Tuning the Fermi velocity of TiN (rock salt) through the strain along [001] under uniaxial stress

The question is at which strain along [001] under uniaxial stress the Fermi velocity of TiN (rock salt) reaches 7.159 ×10⁵ m/s, within 0.020 ×10⁵ m/s. It is answered by r2SCAN calculations in VASP 6.6.1. Runs can be performed at the following settings only: -3, -1.5, 0, +1.5 and +3 %.

At 0 %, a value of 7.255 ×10⁵ m/s is found in the first run. Too high a value is found, but one run does not show the direction. A second run at -3 % gives 7.384 ×10⁵ m/s. The direction was wrong, so the other side is tried at +1.5 %. This yields 7.159 ×10⁵ m/s. The result lies close enough to the target, and no further runs are needed. In total, three runs were made.